For PtSe2 (single layer) I look for the biaxial strain in its plane that brings the film height to 2.56 Å within 0.01 Å. The runs are PBEsol calculations done in Quantum ESPRESSO 7.5. The available settings are limited to -0.75, 0, +0.75 and +1.5 %. No other settings can be run.

The run at +1.5 % comes first and gives 2.53 Å. The first run used a setting at one end of the available range, and its result was too low. Only the settings on one side of it are left, so I run 0 % next. It gives 2.59 Å. A linear estimate from the last two runs puts the target near +0.75 %. I run at +0.75 %, the closest available setting, and get 2.56 Å. With this value inside the tolerance, the search is complete after three runs.